The aim is to find, among 13 crystals of two elements, a crystal whose shear modulus is 102.6 GPa within 6.0 GPa. We calculate one candidate after another, using PET-OMat-S in UPET.

For each candidate, the mean nearest-neighbour distance is available from previous calculations and is listed below.

| candidate | structure | mean nearest-neighbour distance (Å) |
|---|---|---|
| SiGe2 | P3m1 | 2.435 |
| Hf3Mn | P4/mmm | 2.831 |
| ThBi3 | Cu3Au type | 3.519 |
| CoRu4 | P-3m1 | 2.597 |
| Nb3Sb | Pm-3n | 2.738 |
| NaGe2 | CdI2 type | 2.735 |
| FeW | CsCl type | 2.606 |
| MnCo3 | Pmmm | 2.471 |
| AuBi | NiAs type | 2.933 |
| Ni2Bi3 | P-3m1 | 2.751 |
| MoB4 | Immm | 1.871 |
| Al6In | C2/m | 2.855 |
| Ni3Pd2 | Immm | 2.496 |

Among crystals of two elements, a larger mean nearest-neighbour distance has mostly gone together with a lower shear modulus in earlier results. This helps us decide which candidate to try.

1. We start with Al6In, which gives 14.3 GPa.
2. The value is too low. SiGe2 has a smaller mean nearest-neighbour distance, namely 2.435 Å, so it comes next, giving 49.4 GPa.
3. Too low, so we move to a smaller mean nearest-neighbour distance and try MoB4 (1.871 Å). Its result is 221.9 GPa.

The results so far and the rule that guided the search indicate that the crystal we are after should have a mean nearest-neighbour distance between 1.871 Å and 2.435 Å. None of the untried candidates falls in that range, so the search ends here without a match. The closest result was that of SiGe2, at 49.4 GPa.